Calculations with LDA in the unnamed plane-wave code are used to find the biaxial strain in the (100) plane at which the volume per atom of RbVMnO6 (Imma) comes to 12.651 Å³, to within 0.020 Å³. Calculations are available only at 0, +0.75, +1.5 and +2.25 %.

Initially, a run is made at 0 %. It returns 12.370 Å³.

Stretching a crystal usually gives it more volume, as is known. As the value so far is too low, the search continues with +1.5 %, which produces 12.643 Å³.

The value is thus close enough to the target of 12.651 Å³, and the search concludes.